The aim is to establish, by PBEsol calculations in GPAW 26.7.0, the thickness of a film with (001) faces at which the work function of PtRu2 (Immm) equals 4.40 eV to within 0.01 eV. Only the settings 4.1, 8.2, 12.2 and 16.3 Å are available for calculation.

We began at 16.3 Å, which gives 4.44 eV.

Because the first setting was at the edge of the range and its value was too high, the remaining settings all lie in one direction. 12.2 Å follows and returns 4.40 eV. This is within tolerance of the target, so the search ends after two runs.